Among 11 crystals that contain arsenic, which one has a maximum zone-centre phonon frequency without LO shift of 431 cm⁻¹, within 9 cm⁻¹? vdW-DF-cx calculations in SIESTA are run for one candidate at a time. Mean nearest-neighbour distance for each candidate, from earlier calculations:

| candidate | mean nearest-neighbour distance (Å) |
|---|---|
| In2SbAs (P-4m2) | 2.72 |
| Al3As2P (I-4m2) | 2.44 |
| RbSr3AsSe2 (P4/mmm) | 3.08 |
| AlAsPN (P-6m2) | 2.22 |
| Mg2AsBr (R3m) | 2.59 |
| LaAs (rock salt) | 3.07 |
| GaInSbAs (R3m) | 2.58 |
| LiAsBr4 (C2/m) | 2.68 |
| Li2CuAs (Heusler) | 2.60 |
| AgAsBr4 (C2/m) | 2.71 |
| AlInAs2 (R3m) | 2.52 |

For crystals that contain arsenic, earlier results indicate that the maximum zone-centre phonon frequency without LO shift is mostly lower where the mean nearest-neighbour distance is larger. The search uses this to decide which candidate to try.

Starting with GaInSbAs gives a maximum zone-centre phonon frequency without LO shift of 239 cm⁻¹. The result is below the target. AlAsPN has a smaller mean nearest-neighbour distance (2.22 Å) and is tried next. It gives 462 cm⁻¹. This is too high. The next candidate is Al3As2P, whose mean nearest-neighbour distance is larger, at 2.44 Å. It gives 427 cm⁻¹. This crystal meets the target. Done.